### Tuning HfSn3S8 (single layer) to a target lattice parameter b by way of the share of S replaced by Te

Goal: find the share of S replaced by Te at which the lattice parameter b of HfSn3S8 (single layer) reaches 13.699 Å, within 0.090 Å. Calculations with r2SCAN in VASP 6.6.1 answer this. Calculations are available at 0, 25, 50, 75 and 100 % and at no other settings.

First run at 75 % gives 14.082 Å. That is too high, and one run does not show which way to go, so a second run is made at 100 %. It gives 14.524 Å.

Drawing a straight line through the last two results puts the target near 53 %. Next run at 50 %, the nearest available, gives 13.681 Å. Target reached within the tolerance after three runs, so no further runs are needed.